The aim is to find the pressure at which ZnGeN2 (R3m) has a maximum zone-centre phonon frequency without LO shift of 848.1 cm⁻¹, to within 3.0 cm⁻¹. Calculations use PBEsol in GPAW. The choice of setting is limited to 0, 5, 10 and 15 GPa.

We start at 5 GPa. The result is 804.0 cm⁻¹. The value is too low, and the direction is not yet known. A run at 15 GPa gives 847.4 cm⁻¹. The result meets the target of 848.1 cm⁻¹ within the tolerance. The search ends after two runs.